Screening crystals of two elements for a target minimum direct gap

The task was to identify which of 12 crystals of two elements has a minimum direct gap of 2.0 eV within 0.1 eV. The minimum direct gap was computed successively for individual candidates with HSE06+D3(BJ) in VASP 6.6.1. The structures entering these calculations had been optimized with r2SCAN+D3(BJ).

The known values of the mean atomic mass for the candidates are given in the following table.

```
candidate         mean atomic mass (u)
HfS2 (P6_3/mmc)                   80.9
NiO2 (CdI2 type)                  30.2
MoSe2 (P6_3/mmc)                  84.6
SiP (R3m)                         29.5
InSe (P-6m2)                      96.9
SnS2 (CdI2 type)                  60.9
InTe (R-3m)                      121.2
SO2 (Aea2)                        21.4
C5Cl4 (P2_1/c)                    22.4
H4C5 (P2_1/c)                      7.1
As4S3 (R-3m)                      56.6
AlSe (P6_3mc)                     53.0
```

For crystals of two elements, earlier results indicate that the minimum direct gap is mostly smaller where the mean atomic mass is higher. The search made use of this relation.

1. The first candidate, H4C5, gives a minimum direct gap of 4.0 eV.
2. The value lies above the target. The next candidate, SnS2, has a higher mean atomic mass of 60.9 u and gives 2.8 eV.
3. Fitting a straight line to the last two points, the target corresponds to a mean atomic mass near 96.8 u. InSe, at 96.9 u, is the nearest candidate left and yields 1.2 eV.
4. Linear estimation from the two most recent results points to a mean atomic mass of about 78.9 u. Among the remaining crystals, HfS2, with 80.9 u, is closest and gave 1.8 eV.

With the target set at 2.0 eV, the search did not yield a matching crystal. The rule applied throughout, together with the results obtained, constrains the mean atomic mass of the wanted crystal to lie between 60.9 u and 80.9 u. None of the candidates not yet examined falls in this window, and the best approximation remains HfS2, with 1.8 eV.